Target band gap across crystals that contain scandium

Target: a band gap of 1.2 eV, within 0.1 eV. Candidates: 14 crystals that contain scandium. Method: PBE in Quantum ESPRESSO 7.5, one candidate per run.

For each candidate, the mean nearest-neighbour distance from earlier calculations is as follows:

| candidate | structure | mean nearest-neighbour distance (Å) |
|---|---|---|
| ScAlIn2N4 | Cm | 2.0181 |
| Sc3AlInN5 | Cm | 2.1475 |
| Sc2TiSiO7 | Cm | 1.7882 |
| Sc5FeSb3 | P6_3/mcm | 2.8088 |
| YSc2GaN4 | P4/mmm | 2.1399 |
| Sc8AlGaN10 | R-3m | 2.2177 |
| ScGaSb2Te5Se | Pm | 2.7407 |
| YSc3AlN5 | R3m | 2.2394 |
| ScP | zinc blende | 2.5656 |
| ScZr2Al | Heusler | 3.0123 |
| Sc2TaNbSe6 | R3 | 2.6535 |
| ScAuSn | half-Heusler | 2.8186 |
| Sc2Ga3InN6 | P3m1 | 2.2010 |
| YScIn2O6 | P-3m1 | 2.1451 |

For crystals that contain scandium, earlier results show mean nearest-neighbour distance and band gap mostly moving in opposite directions. A larger mean nearest-neighbour distance therefore points to a smaller band gap. The first candidate is Sc8AlGaN10, with a band gap of 0.3 eV. Since the result lies below the target, ScAlIn2N4 comes next, with a smaller mean nearest-neighbour distance of 2.0181 Å. Its value is 1.2 eV. This crystal is the one sought, and the search ends.